This section determines the biaxial strain in the (001) plane at which FeCu3 (P4/mmm) has a volume per atom of 11.593 Å³, to within 0.010 Å³, using PBEsol calculations in the unnamed code. I could run the calculations only at the following settings: -1.2, 0, +1.2 and +2.4 %.

At +2.4 %, the first calculation yielded 11.622 Å³. The last result was too high, and because stretching a crystal usually gives it more volume, the following run used +1.2 %. It returned 11.550 Å³. The search ended without a match. The target of 11.593 Å³ falls between the results for the neighbouring settings +1.2 % and +2.4 %, but both lie outside the tolerance. I report +2.4 % as the closest, at 11.622 Å³, and linear interpolation places the target near +1.9 %.